We look for the biaxial strain in the (100) plane that brings the mean nearest-neighbour distance of Ti7NiSi8 (Cm) to 2.460 Å (tolerance 0.001 Å), calculating with PBEsol in VASP. Only the settings -0.8, 0, +0.8 and +1.6 % are available for runs.

A first run at 0 % yields 2.447 Å. So far the result is too low. It is known that stretching a crystal usually moves its atoms apart, so +0.8 % is the next setting to try. It gives 2.456 Å. Still short of the target, so we continue in the same direction to +1.6 % and get 2.460 Å. This meets the target of 2.460 Å within tolerance, and the search ends after three runs in total.